Finding a crystal of the desired band gap among films that contain zinc

The question was which of 12 films that contain zinc had a band gap of 1.31 eV, within 0.10 eV. The band gap was calculated with PBEsol in GPAW 26.7.0, one candidate at a time. Earlier calculations had already given the mean nearest-neighbour distance for every candidate. These values are collected below.

| candidate | crystal structure | film | mean nearest-neighbour distance (Å) |
|---|---|---|---|
| ZnNiSn2(10-10) | – | 7 Å, Sn at the surface | 2.5177 |
| Mn2ZnAl(110) | P4/mmm | 7.7 Å | 2.5545 |
| CaZnF4(001) | I4_1/a | 5.5 Å | 1.9666 |
| ZnSiO3(11-20) | R3m | 9.4 Å | 1.7530 |
| Zn3SeS2(11-20) | P3m1 | 3.9 Å | 2.2642 |
| ZnCu(10-10) | R-3m | 5.3 Å | 2.4775 |
| Zn2TeS(11-20) | R3m | 4.0 Å | 2.3279 |
| ZnCu2GeSe2S2(110) | Pmn2_1 | 10.0 Å | 2.2670 |
| BaZn2Sn2(100) | P4/nmm | 9.5 Å | 2.8582 |
| MnZnS2(11-20) | P3m1 | 5.8 Å | 2.2889 |
| ZnP2(001) | P4_32_12 | 18.4 Å | 2.2265 |
| Zn3CdO4(11-20) | P3m1 | 6.6 Å | 1.9294 |

Among films that contain zinc, a larger mean nearest-neighbour distance had mostly gone with a smaller band gap in earlier results. The choice of candidates followed this trend.

1. The first crystal calculated was BaZn2Sn2(100). Its band gap came out at 0.00 eV.
2. As the value was below the target, Mn2ZnAl(110) was calculated next, having a smaller mean nearest-neighbour distance, 2.5545 Å. It gave 0.00 eV.
3. Too low a value led to MnZnS2(11-20), whose mean nearest-neighbour distance of 2.2889 Å was smaller. The calculation gave 0.38 eV.
4. This was too low, so a crystal with a smaller mean nearest-neighbour distance was taken next: ZnP2(001), whose mean nearest-neighbour distance was 2.2265 Å. It gave 1.34 eV.

The crystal examined last was accordingly the one being looked for.